# Finding the strain along [010] under uniaxial stress that gives In2ICl (Amm2) a chosen mean nearest-neighbour distance

This section determines the strain along [010] under uniaxial stress that brings the mean nearest-neighbour distance of In2ICl (Amm2) to 3.015 Å within 0.001 Å. The calculations use rev-vdW-DF2 in VASP. We can run the calculation only at -1.5, -0.75, 0, +0.75 and +1.5 %.

The search opens with a run at 0 %. It yields 3.018 Å. The result lies above the target. Since a single run does not show the direction, we try +1.5 % next and obtain 3.012 Å. A straight line through the last two runs reaches the target at about +0.75 %. The nearest available setting is +0.75 %, and it gives 3.015 Å. This lies within the tolerance, and the search ends after three runs.

All runs from the preceding discussion appear in the table below in the order of their execution.

| strain (%) | mean nearest-neighbour distance (Å) |
|---|---|
| 0 | 3.018 |
| 1.5 | 3.012 |
| 0.75 | 3.015 |